Finding a crystal with a chosen Fermi velocity among crystals of space group P6/mmm

The goal is to find which of 12 crystals of space group P6/mmm has a Fermi velocity of 6.02 ×10⁵ m/s, within 0.20 ×10⁵ m/s. The Fermi velocity is calculated with rev-vdW-DF2 in CP2K, one candidate at a time.

The table below lists the mean nearest-neighbour distance of each candidate. These values come from earlier calculations.

```
candidate,mean nearest-neighbour distance (Å)
NbB2,2.0085
ScB2,2.0454
BaGa2,2.9158
LuB2,2.1108
Zr,2.9861
Ta,2.7166
YB2,2.1694
MoB2,1.9684
LaAg2,2.9877
TaB2,1.9983
Ti,2.6878
LaGa2,2.7758
```

We use a trend to guide the search. For crystals of space group P6/mmm, earlier results link a larger mean nearest-neighbour distance to a lower Fermi velocity in most cases. The first crystal to be calculated is NbB2. It gives 8.17 ×10⁵ m/s. Since the value is too high, the search moves to a larger mean nearest-neighbour distance. The next candidate is Ta, with 2.7166 Å. It gives 4.62 ×10⁵ m/s. The result falls short of the target. The next crystal needs a smaller mean nearest-neighbour distance. YB2 fits this with 2.1694 Å. Its result is 6.03 ×10⁵ m/s. The result lies within the tolerance. This crystal is the answer, found after three runs.